The task here is to find the share of Br replaced by I that brings the density of CsCdBr3 (cubic perovskite) to 4.86 g/cm³, with a tolerance of 0.01 g/cm³. The answer comes from calculations with r2SCAN using VASP. Calculations are available only at the following settings: 0, 33.3, 66.7, 83.3 and 100 %.

The first run, at 66.7 %, gives 4.83 g/cm³. This lies below the target. To learn which way the value moves, we add a run at 33.3 %, and it gives 4.78 g/cm³. From a straight line through the two most recent results, the target lies at about 87 %. So the next run is at 83.3 %, the nearest available setting. It gives 4.84 g/cm³. A linear estimate from the last two runs puts the target at about 100 %. The nearest setting we can use is 100 %, and it gives 4.86 g/cm³. The result lies within the tolerance, so no further runs are needed.